# Finding a crystal with a set mean nearest-neighbour distance among crystals that contain lutetium

The task is to find which of 14 crystals that contain lutetium has a mean nearest-neighbour distance of 2.389 Å, within 0.040 Å. The mean nearest-neighbour distance is calculated for one candidate at a time, with SevenNet-0 in SevenNet 0.13.0. The mean atomic mass is known for all candidates. The table lists it.

```
candidate                  mean atomic mass (u)
Lu2Ti2O7 (Fd-3m)                           50.7
LuGaO3 (C2/m)                              58.5
LuMnAg2O4 (C2/m)                           63.7
Lu2ScAlO6 (I4/m)                           51.8
LuTaO4 (Cmmm)                              70.0
LuAuSn (half-Heusler)                     163.5
BaLuAl4Ge4 (P2/m)                          71.1
LuB2 (P6/mmm)                              65.5
LaLuTi2O6 (I-42m)                          50.6
Lu8Te (P-62m)                             169.7
LuTaO4 (Pmn2_1)                            70.0
LuN (rock salt)                            94.5
LaLuO3 (cubic perovskite)                  72.4
LiLuRhSb (F-43m)                          101.6
```

Within crystals that contain lutetium, the mean nearest-neighbour distance is mostly larger where the mean atomic mass is higher. This rule from earlier results directs the search.

The first run is for LuTaO4 (Pmn2_1). It gives 1.947 Å. Too low a value calls for a higher mean atomic mass. The next candidate is LiLuRhSb, at 101.6 u. The result is 2.851 Å. A linear estimate from the last two results gives a mean atomic mass of about 85.5 u. The closest remaining candidate is LuN, with 94.5 u. Its result is 2.377 Å. The target of 2.389 Å is reached within the tolerance. This crystal is the answer, found after three runs.